This search looked for the strain along [100] under uniaxial stress that brought the maximum zone-centre vibration frequency of Mg2NiO3 (Immm) to 544.3 cm⁻¹, within 0.5 cm⁻¹, using PBEsol calculations in the unnamed plane-wave code. The calculations could be set up only at the following settings: -1.5, -1, -0.5 and 0 %.

The first run, at -1.5 %, gave 547.9 cm⁻¹. The value from the first run, made at the edge of the available settings, was too high. This left settings on one side only. -1 % came next and gave 544.0 cm⁻¹. Since this lay within the tolerance, the search was complete. Between the runs, interpolation gave about -1.038 % as the setting for exactly 544.3 cm⁻¹.